# Minimum direct gap of GaIn3Se3S (P3m1) as a function of biaxial strain in the (0001) plane

We want the biaxial strain in the (0001) plane at which GaIn3Se3S (P3m1) has a minimum direct gap of 1.2 eV, give or take 0.1 eV. I used r2SCAN+rVV10 in the unnamed plane-wave code to find it. I can only run it at -1.2, 0, +1.2 and +2.4 %.

The first run, at +2.4 %, gives 0.4 eV. My first run sat at the very end of the available settings. Its value came out too low. So the search can only move in one direction. I ran +1.2 % next. The result is 0.7 eV. A straight line through the last two runs reaches the target at about -0.8 %. The nearest available setting is -1.2 %, which gives 1.2 eV. This one is within the tolerance. The search is finished.